Our question concerns WMo (Cmmm): which biaxial strain in the (100) plane yields a density of 14.37 g/cm³ within 0.02 g/cm³? We proceed by running EAM calculations in LAMMPS 22 Jul 2025. Since calculations could be done at 0, +0.8, +1.6 and +2.4 % only, the question must be answered among these values.

At 0 %, the starting point, the result is 14.66 g/cm³.

At present the result is too high. We know that stretching a crystal usually lowers its density, and this points towards +1.6 %. That setting gives 14.38 g/cm³. We have thus reached 14.37 g/cm³ within the tolerance, and the search finishes here.